We search 14 crystals that contain phosphorus for a minimum direct gap of 3.3 eV, allowing 0.2 eV either way. One candidate at a time, the minimum direct gap is calculated with HSE06@PBE in GPAW. The structures used here come from an earlier relaxation with PBEsol.

For every candidate, the mean atomic mass is known in advance and listed below.

```
candidate	structure	mean atomic mass (u)
BaLi2MgP2O8	P-3m1	26.1
BPO4	I-4	17.6
Ga3AsP2	Cc	57.7
Al4Ga3As5P2	Cm	53.8
BPS4	I-4	28.3
BaIn2P2	P6_3/mmc	85.8
In6AsP5	C222	76.6
Al3GaP4	P-43m	34.3
Si2P2O	Cmc2_1	26.8
AlIn5P6	P-4m2	65.6
Al2GaAs2P	Imm2	50.8
GaIn3As2P2	Amm2	78.2
Al3Ga3AsP5	P3m1	43.3
LiAg2PS4	I-42m	47.7
```

We can use what earlier results tell us about crystals that contain phosphorus. In these, the ones with a higher mean atomic mass mostly have a smaller minimum direct gap, and this steers the search. The search opens with Al3Ga3AsP5, whose calculated minimum direct gap is 2.2 eV. That is too low, so next we take a crystal with a lower mean atomic mass: BPS4, whose mean atomic mass is 28.3 u. It gives 3.3 eV. So this crystal is the one we were searching for, and we can stop here.